Biaxial strain in the (0001) plane as a control on the volume per atom of Co2Ni2RuSi10 (R-3m)

Goal: a volume per atom of 13.560 Å³ for Co2Ni2RuSi10 (R-3m), within 0.020 Å³, by choice of biaxial strain in the (0001) plane. The runs are done with SevenNet-0 in SevenNet. Only the settings -2, -1, 0, +1 and +2 % are available for runs.

The first run, at 0 %, gives 13.507 Å³.

It is known that stretching a crystal usually gives it more volume. The value so far is too low, so the next run uses +1 %, with a result of 13.570 Å³.

The target is reached at +1 %, with 13.570 Å³. This took two runs.

The exact value 13.560 Å³ would lie at about +0.84 %, interpolating between the runs.